Which thickness of a film with (10-10) faces gives AlN (wurtzite) a band gap of 3.02 eV, within 0.01 eV? Calculations with r2SCAN, carried out in VASP 6.6.1, settle this. The geometries used here come from an earlier relaxation with PBE. The accessible settings are limited to 8.1, 10.8, 13.5 and 16.3 Å.

The first setting tried is 13.5 Å. It gives 3.16 eV. The result lies above the target. A single run gives no direction, so the next run is at 8.1 Å. This yields 3.02 eV. This meets the target of 3.02 eV within the tolerance. Two runs were needed in total.